The task is to pick, from 8 crystals that contain manganese, a crystal whose elastic constant C11 is 154.56 GPa, give or take 6.00 GPa. Each candidate is calculated in turn with SevenNet-l3i5, using SevenNet 0.13.0. Earlier calculations give us the volume per atom of every candidate. These values are collected in the following table.

<table>
<tr><th>candidate</th><th>volume per atom (Å³)</th></tr>
<tr><td>MnAg (CsCl type)</td><td>16.451</td></tr>
<tr><td>MnCoP (P-62m)</td><td>11.271</td></tr>
<tr><td>MnHgSi (half-Heusler)</td><td>20.471</td></tr>
<tr><td>MnNi2Si (Heusler)</td><td>11.473</td></tr>
<tr><td>MnCu3N (P4/mmm)</td><td>11.448</td></tr>
<tr><td>MnCo2Sb (Heusler)</td><td>13.665</td></tr>
<tr><td>MnAg2Sn (Heusler)</td><td>18.785</td></tr>
<tr><td>MnZnTeO (P3m1)</td><td>21.074</td></tr>
</table>

When we choose among the candidates, a pattern from earlier results helps. In crystals that contain manganese, those with a larger volume per atom mostly have a lower elastic constant C11.

We start with MnCu3N, whose elastic constant C11 comes out as 281.53 GPa. Since the value exceeds the target, the next candidate should have a larger volume per atom. The calculation for MnAg2Sn, whose volume per atom is 18.785 Å³, gives 85.51 GPa. If we draw a straight line through the last two results, it reaches the target at a volume per atom of roughly 16.200 Å³. The closest remaining candidate is MnAg (16.451 Å³), which gives 114.80 GPa. A straight line through the last two results puts the target at a volume per atom of about 13.283 Å³. Of the candidates left, MnCo2Sb comes nearest, with 13.665 Å³, and it gives 160.45 GPa. This falls within the tolerance, so the search is complete after four runs, and this crystal is our answer.